Which pressure gives HfTiPb2O6 (P4/mmm) the wanted lattice parameter a

Goal: find the pressure at which the lattice parameter a of HfTiPb2O6 (P4/mmm) reaches 4.0364 Å, within 0.0060 Å. Calculations with PBEsol in VASP are used to answer this. We can run at 0, 5, 10, 15 and 20 GPa, with nothing in between.

A first run is made at 15 GPa and gives 3.9409 Å. With the value too low and the fact that pressure usually shortens the lattice parameters, 5 GPa is the next setting to run. It yields 4.0002 Å.

Drawing a straight line through the two latest results puts the target at about -1.1 GPa, so 0 GPa is used as the nearest available setting. Result: 4.0352 Å. Close enough to 4.0364 Å. Done after three runs.